The question is at which pressure the band gap of Ti2SnPbO6 (P4/mmm) reaches 1.12 eV, within 0.01 eV. We answer it with PBEsol calculations in Quantum ESPRESSO 7.5. Only the settings 0, 3, 6 and 9 GPa can be used here, so any value in between has to be judged from these runs.

Run 1 is at 0 GPa and yields 1.22 eV. Starting from an extreme setting, the first result was too high. Settings on that side are exhausted by definition, so we move inward to 6 GPa. The result there is 1.15 eV. A linear estimate from the last two runs puts the target near 8.6 GPa. We run at 9 GPa, the closest available setting, and get 1.12 eV. This is acceptably close to the target of 1.12 eV, so the search is complete.